The target is a mean nearest-neighbour distance of 2.138 Å ± 0.001 Å for Y4ZrHfO10 (Amm2). The biaxial strain in the (100) plane is varied, and each setting is evaluated with SevenNet-0 in SevenNet. No settings other than 0, +0.75, +1.5 and +2.25 % are accessible in the calculations.

At +1.5 %, the first calculation yielded 2.151 Å. As the result is too high and stretching a crystal usually moves its atoms apart, the search was moved accordingly. With +0.75 %, 2.144 Å was obtained. From a straight line through the last two points, the target is expected at approximately +0.11 %, so the nearest available setting, 0 %, was used next, giving 2.137 Å. With this result inside the tolerance, the search was concluded after three runs.